**A search among crystals of space group Imm2 for a prescribed formation energy**

Which of 13 crystals of space group Imm2 has a formation energy of -0.51 eV/atom, within 0.10 eV/atom? The candidates are calculated one by one with PBEsol in VASP. The known mean atomic masses of the candidates are listed in the table below.

\begin{tabular}{lr}
\hline
candidate & mean atomic mass (u) \\
\hline
Al2In3As2P3 & 64 \\
Al2SeS2 & 39 \\
Ta2NbWO8 & 64 \\
HfTiTaN3 & 75 \\
Cs2NF & 75 \\
EuZn2AlPt & 101 \\
Zn2SiH2O5 & 24 \\
Sn2Pb4Bi2O13 & 81 \\
AlGa2P2N & 40 \\
Mn3Pd & 68 \\
ReSnTe2S2 & 104 \\
Pd3Ru & 105 \\
HfAl2PbO6 & 54 \\
\hline
\end{tabular}

Earlier results for crystals of space group Imm2 show that those with a higher mean atomic mass mostly have a higher formation energy. This guides the choice of candidates.

1. A first calculation for Pd3Ru yields 0.17 eV/atom.
2. This is too high, so a crystal with a lower mean atomic mass is taken next: Sn2Pb4Bi2O13, whose mean atomic mass is 81 u. It gives -1.31 eV/atom.
3. A straight line through the last two results puts the target at a mean atomic mass of about 94 u. Of those left, EuZn2AlPt comes nearest (101 u), and it gives -0.60 eV/atom.

The search is complete, since this crystal meets the target, -0.51 eV/atom.